Target: a volume per atom of 8.805 Å³ for Os2B3C (Pmn2_1), tolerance 0.020 Å³. Variable: pressure. Calculations: MACE-MPA-0 in MACE 0.3.16. The accessible settings are limited to 0, 4, 8 and 12 GPa.

A first calculation at 0 GPa returns 8.923 Å³. The current value is too high. Since pressure lowers the volume per atom, the next run uses 8 GPa. It gives 8.717 Å³. A straight line through the last two runs reaches the target at about 4.6 GPa. The nearest available setting is 4 GPa, which gives 8.817 Å³. The target of 8.805 Å³ is met within tolerance, and the search stops here.